# Controlling the minimum direct gap of Sn4TeSeS2 (Pm) with the biaxial strain in the (100) plane: a worked exercise

The minimum direct gap of Sn4TeSeS2 (Pm) depends on the biaxial strain in the (100) plane. We look for the biaxial strain in the (100) plane at which it equals 1.202 eV, within 0.003 eV. All runs use GLLB-SC in GPAW. Before these calculations, all structures had been relaxed with rev-vdW-DF2. The allowed settings are -1, -0.5, 0, +0.5 and +1 %, and no others.

At 0 %, the calculation gives 1.194 eV.
The result is below the target. To learn which way the value moves, we run at -1 %. This gives 1.161 eV.
The last step went the wrong way. We therefore try +1 %, on the other side. This gives 1.256 eV.
The target is enclosed by the runs at 0 % and +1 %. A run at +0.5 %, inside this range, gives 1.201 eV.
The result agrees with the target 1.202 eV within the tolerance. We stop after four runs.
For exactly 1.202 eV, interpolation between the runs suggests about +0.509 %.